The question addressed here was at which biaxial strain in the (0001) plane the in-plane stress of Cs6Cl4O (R-3c) would equal -0.438 GPa to within 0.040 GPa. It was answered with PBE calculations in VASP 6.6.1. The grid of settings comprised -2, -1, +1 and +2 % only.

A first calculation was made at +2 % and gave 0.378 GPa. Because more stretching needs more tensile stress, and the result up to that point was too high, +1 % was chosen next. It gave 0.199 GPa.

A linear estimate from the last two runs placed the target near -2.6 %, so the next run was made at -2 %, the closest available setting. It gave -0.459 GPa. This lay close enough to the target of -0.438 GPa, and the search stopped after three runs.